**Biaxial strain in the (111) plane required for a given mean nearest-neighbour distance of BaSrZr2O6 (Fm-3m)**

The aim is to find the biaxial strain in the (111) plane at which the mean nearest-neighbour distance of BaSrZr2O6 (Fm-3m) reaches 2.265 Å, within 0.001 Å. This is determined by calculations with PET-MAD-S 1.6 in UPET. Runs can be carried out at -0.8, 0, +0.8 and +1.6 % and at no other settings.

At 0 %, the first calculation yielded 2.260 Å.

Because stretching a crystal usually moves its atoms apart, a result that is too low indicates on which side the next setting lies. +0.8 % was therefore run, giving 2.265 Å.

This lies within the tolerance, and the search was completed.